**Choosing biaxial strain in the (001) plane to set the density of CoNi3Si4 (Pmc2_1)**

The aim is to find the biaxial strain in the (001) plane at which CoNi3Si4 (Pmc2_1) has a density of 5.836 g/cm³, to within 0.006 g/cm³. I use SevenNet-l3i5 in SevenNet. Runs are available at 0, +0.8, +1.6 and +2.4 % and at no other settings.

At 0 %, the result is 5.949 g/cm³. So far the result is too high. Because stretching a crystal usually lowers its density, the next run used +1.6 %. It gives 5.874 g/cm³. A straight line through the last two runs reaches the target at about +2.41 %. The nearest available setting is +2.4 %, which gives 5.832 g/cm³. That is within the tolerance, so the search ends here.